We wish to determine the biaxial strain in the (0001) plane for which SnS2 (P6_3mc) has a mean nearest-neighbour distance of 2.589 Å, allowing a tolerance of 0.001 Å. Each trial is a calculation with r2SCAN+D3(BJ), carried out in VASP 6.6.1. The admissible settings for a run are -1, 0, +1 and +2 %. No other values can be treated.

We begin at 0 %, which yields 2.569 Å. As the value found so far is too low and stretching a crystal usually moves its atoms apart, the search continues with +1 %. The result at this setting is 2.579 Å.

Drawing a straight line through the two most recent points, we expect the target at roughly +2.0 %. The closest setting we can use is +2 %. It gives 2.589 Å. This lies within the tolerance of the target, and the search ends here after three runs.